The question is at which share of Te replaced by S the volume per atom of Zn4Te3Se (R3m) reaches 20.36 Å³, within 0.30 Å³. This can be answered with calculations using PET-MAD-S 1.6 in UPET 0.3.1. Of all the settings one might want, only 0, 16.7, 50, 83.3 and 100 % can actually be computed.

At 16.7 % the result is 25.85 Å³. Too high so far. To see which way the value moves, a second run at 83.3 % is needed, and it gives 21.40 Å³. A linear estimate based on the last two runs suggests 99 %. The closest setting is 100 %, and the calculation there gives 20.34 Å³. That is within tolerance of the target, so the search stops here.